Screening of crystals that contain oxygen for a target maximum instantaneous d-shell moment

The question was which of 15 crystals that contain oxygen would reach a maximum instantaneous d-shell moment of 4.6 μB, to within 0.1 μB. To answer it, the maximum instantaneous d-shell moment was calculated for one candidate after another with PBEsol+DMFT, using w2dynamics. The crystal structures used here had been relaxed beforehand with r2SCAN. DMFT describes the paramagnet at 600 K.

Before the search, the maximum lasting d-shell moment of each candidate was collected from earlier calculations:

```json
[
  {"candidate": "NbRuO4", "structure": "Cmmm", "max. lasting moment of a d shell (μB)": 0.86},
  {"candidate": "MgTiO3", "structure": "R-3", "max. lasting moment of a d shell (μB)": 0.00},
  {"candidate": "TiBiO3", "structure": "R-3c", "max. lasting moment of a d shell (μB)": 0.31},
  {"candidate": "SrLaTi2O6", "structure": "I-42m", "max. lasting moment of a d shell (μB)": 0.19},
  {"candidate": "Ba2Fe2Se2Cl2O", "structure": "I4/mmm", "max. lasting moment of a d shell (μB)": 3.85},
  {"candidate": "CuSnO3", "structure": "R-3", "max. lasting moment of a d shell (μB)": 0.93},
  {"candidate": "BaRuO3", "structure": "cubic perovskite", "max. lasting moment of a d shell (μB)": 1.09},
  {"candidate": "HfTiO", "structure": "P2/m", "max. lasting moment of a d shell (μB)": 0.07},
  {"candidate": "TiWSi2O8", "structure": "Imm2", "max. lasting moment of a d shell (μB)": 0.93},
  {"candidate": "Co3CuPd4O8", "structure": "R-3m", "max. lasting moment of a d shell (μB)": 1.76},
  {"candidate": "BaSrZrNbO6", "structure": "F-43m", "max. lasting moment of a d shell (μB)": 0.27},
  {"candidate": "LaTiO3", "structure": "Pnma", "max. lasting moment of a d shell (μB)": 0.42},
  {"candidate": "ZrVO4", "structure": "Pc", "max. lasting moment of a d shell (μB)": 0.98},
  {"candidate": "Sr2CuO3", "structure": "Immm", "max. lasting moment of a d shell (μB)": 0.14},
  {"candidate": "Sr3Mn2O5", "structure": "Immm", "max. lasting moment of a d shell (μB)": 4.59}
]
```

Earlier results showed a trend for crystals that contain oxygen: those with a larger maximum lasting d-shell moment mostly had a larger maximum instantaneous d-shell moment. This guided which candidate was tried.

The first calculation was for Co3CuPd4O8, and the result was 1.8 μB. Because the result was too low, the search turned to a larger maximum lasting d-shell moment. Sr3Mn2O5, with a maximum lasting d-shell moment of 4.59 μB, gave 4.6 μB. This was the crystal that was being looked for, so the search ended.